Biaxial strain in the (001) plane as a control parameter for the minimum optical phonon frequency of MgF2 (rutile)

The question addressed here is the biaxial strain in the (001) plane needed for the minimum optical phonon frequency of MgF2 (rutile) to reach 98 cm⁻¹ within 1 cm⁻¹. It is answered by PBE calculations run in Quantum ESPRESSO 7.5. Calculations are available only at -2, -1, 0, +1 and +2 %.

The initial run is made at 0 % and gives 91 cm⁻¹.

The value falls short of the target, but one run alone does not reveal the direction to go. A second run at −2 % gives 75 cm⁻¹.

From a linear estimate through the last two points, the target lies at about +0.9 %. The next run therefore uses +1 % and gives 97 cm⁻¹.

With this result inside the tolerance, the search is complete.